# Biaxial strain in the (001) plane and the mean nearest-neighbour distance of Cu3AuSn4 (P2/m)

For Cu3AuSn4 (P2/m), the biaxial strain in the (001) plane is varied until the mean nearest-neighbour distance lies within 0.0010 Å of 2.6166 Å. The mean nearest-neighbour distance at each setting is calculated with PBEsol in VASP 6.6.1. Runs are available only at 0, +0.5, +1 and +1.5 %.

At +1.5 %, the starting point, the result is 2.6354 Å. Because stretching a crystal usually moves its atoms apart, a value that is too high calls for a move toward +1 %. That run gives 2.6271 Å.

A linear estimate from the last two runs puts the target near +0.37 %. The closest setting available is +0.5 %, and it yields 2.6193 Å. The change was in the right direction but too small. Going further, to 0 %, gives 2.6121 Å. The search ends without a match. Results for 0 % and +0.5 %, adjacent settings, lie on either side of 2.6166 Å, both outside the tolerance. The nearest is +0.5 % at 2.6193 Å. Interpolating linearly gives about +0.31 %.